Using PBEsol in VASP 6.6.1, I searched for the biaxial strain in the (10-10) plane at which SiC (wurtzite) has a density of 3.17 g/cm³, within 0.01 g/cm³. My runs can be set up at -0.8, 0, +0.8 and +1.6 % and nowhere else.

A first calculation at 0 % gives 3.21 g/cm³. The current value is too high. From physics, stretching a crystal usually lowers its density. The next setting is therefore +0.8 %, and there the value is 3.17 g/cm³. This is within the tolerance, so I ended the search here.